The question here was which of the 10 crystals that contain magnesium reaches a band gap of 3.953 eV to within 0.200 eV. I used revTPSS in VASP 6.6.1 and calculated the candidates one after the other. For the geometry of each crystal I used structures relaxed earlier with PBE. Since the mean atomic mass was already available for all candidates, I collected it in this table.

| candidate | mean atomic mass (u) |
|---|---|
| MgCd2O3 (P3m1) | 49.5 |
| MgO2 (Pa-3) | 18.8 |
| MgInNi2 (I4/mmm) | 64.1 |
| CaMgSi2O6 (C2/c) | 21.7 |
| Mg3ScAg4 (Im-3m) | 68.7 |
| Li2Mg2Pb2O5 (P-3m1) | 50.6 |
| Mg2SeS (P3m1) | 39.9 |
| MgAg (CsCl type) | 66.1 |
| Li2MgIn (Heusler) | 38.3 |
| Mg2TeSe (P-6m2) | 63.8 |

For crystals that contain magnesium, earlier results suggest that the band gap is mostly smaller when the mean atomic mass is higher. I used this rule to pick candidates. My first calculation was for MgCd2O3, with a result of 0.235 eV. Since the result was below the target, I moved to a lower mean atomic mass and tried MgO2 (18.8 u), which gave 4.081 eV. I took this crystal as the answer, having made two runs.